**Locating the biaxial strain in the (11-20) plane at which Zr3O (R-3c) attains a given density**

Using SevenNet with SevenNet-0, we determine the biaxial strain in the (11-20) plane at which the density of Zr3O (R-3c) comes to 6.53 g/cm³, allowing a tolerance of 0.01 g/cm³. Runs are limited to 0, +1, +2 and +3 %, and no intermediate settings are available.

The initial calculation at +3 % yields 6.41 g/cm³. So far the value is too low. It is known that stretching a crystal usually lowers its density. The search therefore moves to +2 %, which gives 6.47 g/cm³. The last two results define a straight line that meets the target at about +1.0 %. At +1 %, the nearest setting available, the value is 6.52 g/cm³. This agrees with the target of 6.53 g/cm³ within the tolerance, and the search ends after three runs.

A summary of these runs, in the order in which they were performed, is given in the following table.

```
strain (%)  density (g/cm³)
3                      6.41
2                      6.47
1                      6.52
```